We looked for a crystal among 12 crystals of three elements whose effective hole mass is 1.17 mₑ, within 0.04 mₑ, calculating one candidate at a time using LDA+U in VASP 6.6.1. The crystal structures were relaxed beforehand with r2SCAN, a different method from the one used for the values here. Earlier calculations give the following values of band gap for the candidates.

```
candidate  structure  band gap (eV)
TaAgN2          R-3m          0.691
Cu2SiSe3          Cc          0.593
HfGeO4          C2/m          3.544
HfTiO4          R-3m          2.153
SrMgO2          Cmcm          3.532
LiTaN2          R-3m          1.232
ZrHfO4          R-3m          3.338
HfSnO4          R-3m          2.348
TaCuN2          R-3m          0.665
MgZnO2          R-3m          2.755
Zn2TeSe        I-42d          1.298
HfSiO4          R-3m          1.568
```

Earlier data on crystals of three elements point the way here. Those with a larger band gap mostly show a larger effective hole mass. A first calculation for HfGeO4 yields an effective hole mass of 2.24 mₑ. Above the target, so the search turns to a smaller band gap. For HfSiO4, with a band gap of 1.568 eV, the result is 0.93 mₑ. A straight-line estimate through the last two results lands at a band gap of about 1.930 eV. Since HfTiO4, at 2.153 eV, is closest among the rest, it was run next and gave 0.66 mₑ. The result for HfTiO4 moved away from the target, against the rule of thumb, so the band gap is not all that matters. The search continues. Since the value is too low, the next candidate should have a larger band gap. That is MgZnO2, at 2.755 eV, and it yields 1.20 mₑ. So this is the crystal we were after, and no further candidates need checking.